Finding the pressure that gives AlMoN2 (P-3m1) a chosen lattice parameter a

The lattice parameter a of AlMoN2 (P-3m1) is to be brought to 2.7959 Å, within 0.0010 Å, by a suitable choice of pressure. The calculations use PET-MAD-S 1.6 in UPET 0.3.1. Calculations can be run only at the settings 0, 1.5, 3 and 6 GPa, so the answer has to be taken from among these values.

The result of the first run, at 1.5 GPa, is 2.8124 Å. It is known that pressure usually shortens the lattice parameters. As the value obtained so far is too high, the search moves to 6 GPa, and the result there is 2.7966 Å. This is close enough to the target to fall within the tolerance, and the search finishes with two runs.